# Setting the volume per atom of Si2SnPbC2 (P3m1) through the choice of strain along [0001] under uniaxial stress

Calculations with rev-vdW-DF2 in VASP determine at which strain along [0001] under uniaxial stress the volume per atom of Si2SnPbC2 (P3m1) reaches 16.580 Å³ within 0.040 Å³. Computations were restricted to -3.6, -2.4, -1.2 and 0 %.

The calculation at -1.2 % comes first and gives 16.517 Å³. Because stretching a crystal usually gives it more volume, a value that is too low calls for 0 %. This gives 16.695 Å³. The search ends without a match: -1.2 % and 0 % are adjacent settings whose results bracket 16.580 Å³, but both lie outside the tolerance. -1.2 % comes closest, at 16.517 Å³, and a straight line between the two results meets the target near -0.8 %.